Using PBE in Quantum ESPRESSO, we calculate the density of states near the Fermi level of 11 films with (10-10) faces one by one until we find a density of states near the Fermi level of 1.654 states/eV per atom within 0.030 states/eV per atom.

From earlier calculations we have the following values of mean nearest-neighbour distance for the candidates.

```
candidate        crystal structure    film  mean nearest-neighbour distance (Å)
NiTe2(10-10)             CdI2 type  13.3 Å                               2.5592
NbAl2Ru3(10-10)              P-3m1   7.5 Å                               2.5753
Sc2Pb(10-10)              P6_3/mmc   8.9 Å                               3.0091
NbMnP2(10-10)                P-3m1  11.5 Å                               2.3894
Hf2CO(10-10)                  R-3m   3.8 Å                               2.1609
ZrHfC2(10-10)                 R-3m   5.7 Å                               2.1413
HfTi2N3(10-10)               P-3m1  10.7 Å                               2.0599
ZrTa2C3(10-10)               P-3m1  11.1 Å                               2.1243
TaW2N3(10-10)                P-62c   8.7 Å                               2.1442
Ru(10-10)                      hcp  14.1 Å                               2.6421
ZrHf2CN2(10-10)              P-3m1   5.6 Å                               2.0749
```

In earlier work on films with (10-10) faces, crystals with a larger mean nearest-neighbour distance mostly had a higher density of states near the Fermi level. We rely on this trend, within films with (10-10) faces, to pick the next candidate.

The first candidate is NbAl2Ru3(10-10), and its density of states near the Fermi level comes out as 0.606 states/eV per atom.

As the value falls short of the target, the next candidate is chosen with a larger mean nearest-neighbour distance. This is Sc2Pb(10-10) (3.0091 Å), which yields 1.648 states/eV per atom.

The search ends here, since this is the crystal we wanted.